This entry determines the biaxial strain in the (010) plane at which the mean nearest-neighbour distance of SiGe4SnPb2 (Amm2) reaches 2.5429 Å, within 0.0020 Å, using r2SCAN calculations in the unnamed plane-wave code. Calculations are available only at the following settings: -1.5, -0.75, 0, +0.75 and +1.5 %.

The search begins at +1.5 %, with a result of 2.5747 Å. Given that stretching a crystal usually moves its atoms apart, and that the present result is too high, the search continues with +0.75 %. The value there is 2.5665 Å. A straight line through the last two runs reaches the target at about -1.41 %. The nearest available setting is -1.5 %, which gives 2.5431 Å. Here the result is close enough to 2.5429 Å to fall within the tolerance, which ends the search.